We wanted to find the pressure at which Al3B5N8 (P-6m2) had a mean nearest-neighbour distance of 1.5939 Å, give or take 0.0006 Å. For that we ran r2SCAN+D3(BJ) in VASP. Only the settings 0, 2, 4, 6 and 8 GPa are admissible for the calculations.

At 2 GPa, the starting point, the calculation gave 1.6006 Å.

Since pressure usually brings the atoms closer together, and our value was too high, we went to 6 GPa next. It came out at 1.5942 Å. This result was close enough to the target of 1.5939 Å, and the search ended after two runs.